Target band gap: 6.24 eV, within 0.10 eV. Candidates: 9 crystals that contain hydrogen. Calculated one by one, rMGGAC, VASP. Geometry came from an earlier relaxation with HSE06+D3, not with the method used here. Candidates and their mean atomic mass, known in advance:

<table>
<tr><th>candidate</th><th>structure</th><th>mean atomic mass (u)</th></tr>
<tr><td>H4SeCN2</td><td>P-42_1m</td><td>15.4</td></tr>
<tr><td>H4CN2O</td><td>P-42_1m</td><td>7.5</td></tr>
<tr><td>H4CSN2</td><td>P-42_1m</td><td>9.5</td></tr>
<tr><td>ZnH6C2</td><td>P2_1/c</td><td>10.6</td></tr>
<tr><td>TeH4CN2</td><td>Pnma</td><td>21.5</td></tr>
<tr><td>H4CN2O</td><td>Pnma</td><td>7.5</td></tr>
<tr><td>H4SeCN2</td><td>Pmc2_1</td><td>15.4</td></tr>
<tr><td>H5C9SClO</td><td>P-1</td><td>11.6</td></tr>
<tr><td>H4CSN2</td><td>Pmc2_1</td><td>9.5</td></tr>
</table>

For crystals that contain hydrogen, a higher mean atomic mass mostly goes with a smaller band gap. That is from earlier results. We use it to pick the next candidate.

Began with H4SeCN2 (P-42_1m), which gives 4.07 eV.

Too low a result points to a lower mean atomic mass, and H4CN2O (Pnma), at 7.5 u, is calculated next, yielding 6.27 eV.

So this crystal meets the target of 6.24 eV. Search finished after two runs.